We seek the strain along [111] under uniaxial stress at which RbKPtI6 (F-43m) attains a volume per atom of 36.470 Å³ to within 0.020 Å³, determining it through PBEsol calculations in SIESTA. Calculations are available only at -0.75, 0, +0.75 and +1.5 %, so the answer has to be drawn from these settings.

The first run, at 0 %, gives 36.342 Å³. The result so far was too low, and since stretching a crystal usually gives it more volume, the next run used +0.75 %, which gave 36.467 Å³. The result is therefore close enough to the target, and the search concluded after two runs.